The goal is to find the biaxial strain in the (0001) plane that gives Cd2HgS3 (P3m1) a density of 5.53 g/cm³, within 0.01 g/cm³. Calculations with PBE in VASP 6.6.1 are used for this. Runs are possible only at the following settings: -1, 0, +1 and +2 %.

The first calculation is at +2 %. The result is 5.34 g/cm³. So far the result is too low. Since stretching a crystal usually lowers its density, the next setting should be 0 %. The run with 0 % gives 5.47 g/cm³. Following a straight line through the last two points, the target lies near -0.9 %. The next run is therefore at -1 %. It gives 5.53 g/cm³. The target of 5.53 g/cm³ is met within the tolerance. The search took three runs.